Among 11 films with (110) faces, we look for one with an electron affinity of 4.27 eV, to within 0.10 eV. Candidates are calculated one after another with WC in Quantum ESPRESSO. The crystal structures had been relaxed with r2SCAN beforehand.

From earlier calculations, the band gap of every candidate is known. The values are:

| candidate | crystal structure | film | band gap (eV) |
|---|---|---|---|
| Na3BrCl2(110) | I4/mmm | 11.4 Å | 4.681 |
| GaInS3(110) | C2/m | 11.0 Å | 0.201 |
| CdSnP2(110) | I-42d | 8.3 Å | 0.904 |
| Ta2O5(110) | C2/c | 9.1 Å | 3.074 |
| SiC(110) | zinc blende | 9.2 Å, H-capped | 1.929 |
| TiCoSb(110) | half-Heusler | 12.5 Å | 0.246 |
| Li2SiO3(110) | Cmc2_1 | 14.0 Å | 4.391 |
| BaO2(110) | I4/mmm | 16.0 Å | 2.150 |
| CdGeP2(110) | I-42d | 8.1 Å | 0.913 |
| AlAs(110) | zinc blende | 16.1 Å | 0.968 |
| NaSbO2(110) | C2/c | 9.2 Å | 1.845 |

Within films with (110) faces, earlier results show that candidates with a larger band gap mostly have a smaller electron affinity. The next candidate is chosen accordingly.

The search begins with Na3BrCl2(110), which gives 1.83 eV.

The last result is too low, so the next candidate has a smaller band gap: SiC(110), with 1.929 eV. It gives 3.13 eV.

The value is below the target. The next candidate, CdSnP2(110), has a smaller band gap of 0.904 eV and yields 4.35 eV.

The tolerance is met, and the search ends with this crystal.